Using revTPSS in VASP 6.6.1, the effective hole mass is calculated for candidates from 12 crystals of three elements in turn until one lies within 0.1 mₑ of 1.3 mₑ.

The table lists the minimum direct gap of each candidate, taken from earlier calculations.

```
candidate  structure  minimum direct gap (eV)
Mg4TeSe3         R3m                      1.8
HfGeO4          R-3m                      2.1
Ga4InAs5         I-4                      0.4
NaLiS2      P6_3/mmc                      1.1
Zn4Te3Se       P-43m                      1.3
GaInP2         P-4m2                      1.0
Sr3SbAs        Pm-3m                      0.3
HfSnO4        I4_1/a                      3.2
Si3SnO8         C2/m                      3.4
Y2CdSe4         P3m1                      0.8
Na3NbS4        I-43m                      1.9
Mg2ZnO3        P-3m1                      3.2
```

The choice is guided by earlier results for crystals of three elements: a larger effective hole mass is mostly found where the minimum direct gap is larger.

The search starts with Mg2ZnO3, which gives 1.0 mₑ. Below target. Next is Si3SnO8, chosen for its larger minimum direct gap (3.4 eV), with the result 1.3 mₑ. With this result the target of 1.3 mₑ is met, and the search stops after two runs.